## Matching a set density within crystals of space group F-43m that contain selenium

Using r2SCAN in VASP, the density is calculated candidate by candidate until one of the 11 crystals of space group F-43m that contain selenium comes within 0.10 g/cm³ of 4.35 g/cm³. Already available for all candidates is the mean atomic mass, given in this table.

```
candidate    mean atomic mass (u)
CaY4CdSe8                      81
In5AgSe8                       94
Ta4InTe4Se4                   128
In5AuSe8                      100
Ta4AlTe4Se4                   121
LiIn5Se8                       87
BaSeO4                         47
Ta4GaTe4Se4                   125
MgIn4CdSe8                     88
V4GaSe8                        70
MgSc4ZnSe8                     64
```

Earlier results for crystals of space group F-43m that contain selenium show that those with a higher mean atomic mass mostly have a higher density. This guides the choice of candidates.

For In5AuSe8, the first candidate, the result is 6.30 g/cm³. That is too high, so a crystal with a lower mean atomic mass comes next: MgSc4ZnSe8, with 64 u. It gives 4.38 g/cm³. Here the search is complete. This is the crystal that matches 4.35 g/cm³.